Candidates from crystals that contain zirconium with a prescribed band gap

We sought, among 9 crystals that contain zirconium, a crystal with a band gap of 5.3 eV, within 0.2 eV. The band gap was calculated for one candidate at a time with TASK in GPAW. All calculations used structures that had been relaxed beforehand with r2SCAN.

For all candidates, the mean atomic mass is available beforehand, as listed below.

| candidate | structure | mean atomic mass (u) |
|---|---|---|
| Zr3HfS8 | P-43m | 59.1 |
| ZrTeO | half-Heusler | 78.3 |
| Ba2ZrTiO6 | Fm-3m | 51.0 |
| Zr3HfSe8 | P-43m | 90.3 |
| Zr2SiGeO8 | I-4 | 34.3 |
| Zr2HfSiO8 | Immm | 43.1 |
| Zr2SiGeO8 | I-4m2 | 34.3 |
| SrCaZr2O6 | Imm2 | 40.6 |
| ZrO2 | P4_2/nmc | 41.1 |

Among crystals that contain zirconium, a higher mean atomic mass has in earlier results mostly gone with a smaller band gap. The selection of candidates was guided accordingly.

The calculation for SrCaZr2O6, the first candidate, gives 5.0 eV.

As the result falls short of the target, we turned to Zr2SiGeO8 (I-4), whose mean atomic mass is lower (34.3 u). The calculated value is 5.4 eV.

This crystal is therefore the one sought, and the search ends here.